Tuning the density of GaIn3Se2S2 (P3m1) by varying the biaxial strain in the (0001) plane

For GaIn3Se2S2 (P3m1), which biaxial strain in the (0001) plane gives a density of 4.951 g/cm³, to within 0.010 g/cm³? Calculations with PBE+D3(BJ), run in VASP 6.6.1, will tell us. The runs are restricted to -3, -2, -1 and 0 %, and no other settings can be used.

A first run at -2 % yields 5.101 g/cm³. Our value is too high. It is known that stretching a crystal usually lowers its density, so the search continues with 0 %. This gives 4.957 g/cm³. This result is close enough to the target, so no further runs are needed.